Which pressure gives BaAl2SnO6 (R32) the required volume per atom

The task is to find the pressure at which the volume per atom of BaAl2SnO6 (R32) reaches 11.240 Å³, within 0.030 Å³. MACE-MPA-0 calculations in MACE 0.3.16 provide the answer. We can run calculations only at 0, 2.5, 5 and 7.5 GPa.

Starting at 0 GPa, the result is 11.626 Å³. The current result is too high, and pressure lowers the volume per atom. The search therefore tries 2.5 GPa next and obtains 11.422 Å³. A linear estimate from the last two results points to roughly 4.7 GPa, so the next run goes to 5 GPa, the closest available setting, and returns 11.238 Å³. This is close enough to 11.240 Å³ to meet the tolerance, so no further runs follow.